## Matching the film height of NbSeI2 (single layer) to a goal through the biaxial strain in its plane

The question here is at which biaxial strain in its plane the film height of NbSeI2 (single layer) reaches 4.44 Å, within 0.01 Å. We answer it with PBEsol calculations in GPAW. The available settings are limited to -2.4, -1.2, 0, +1.2 and +2.4 %.

At 0 %, the first calculation yields 4.47 Å.

Since the value is too high and one run shows no direction, we add a run at +1.2 %. It comes out at 4.44 Å. That does it: +1.2 % gives 4.44 Å, close enough to the target of 4.44 Å. In all, we made two runs.